The question for WMoSe2S2 (P-6m2) is at which biaxial strain in the (0001) plane its minimum direct gap reaches 1.13 eV, within 0.03 eV. We answer it with PBE+D3(BJ) calculations in VASP. It is worth keeping in mind that the runs are limited to a fixed set of settings, namely -3, -1.5, 0 and +1.5 %.

The first run, at 0 %, gives 0.70 eV. The result is too low, but from one point we cannot yet see the direction. A second run at -3 % gives 1.13 eV. Since this lies within the tolerance, no further runs are needed. In total the search took two runs.